This part of the data set asks at which pressure the effective electron mass of GeC (R-3m) reaches 0.205 mₑ, within 0.005 mₑ. The answer comes from calculations with LDA in CP2K 2026.2. Within this data set, results can only be looked up at 0, 1.5, 3 and 4.5 GPa.

Starting at 0 GPa, the calculation gives 0.295 mₑ. The first run used a setting at one end of the available range, and its value came out too high. Only settings on one side of it remain, so the next run uses 3 GPa. It gives 0.232 mₑ.

The last two runs define a straight line that meets the target at about 4.3 GPa. The nearest setting available is 4.5 GPa, where the calculation gives 0.204 mₑ. Since this falls within the tolerance, the search is complete.